At which biaxial strain in its plane does the minimum direct gap of Ge2TeSe (single layer) come to 0.647 eV, within 0.010 eV? We answer this with calculations using LDA in VASP. Only the settings -1.5, -0.75, 0, +0.75 and +1.5 % were available for the calculations.

Our first run is at 0 %, and it comes out at 0.681 eV. The value is above the target. With only one run we cannot tell which direction helps, so we try +1.5 % as well, which gives 0.800 eV. A linear estimate from the last two runs puts the target near -0.43 %, so we run at -0.75 %, the closest setting available, and get 0.624 eV. Between the neighbouring settings -0.75 % and 0 %, the result passes from one side of 0.647 eV to the other, yet neither value is within the tolerance. We therefore keep -0.75 %, which gives 0.624 eV. A straight line through the two results suggests that the target would be met at about -0.45 %.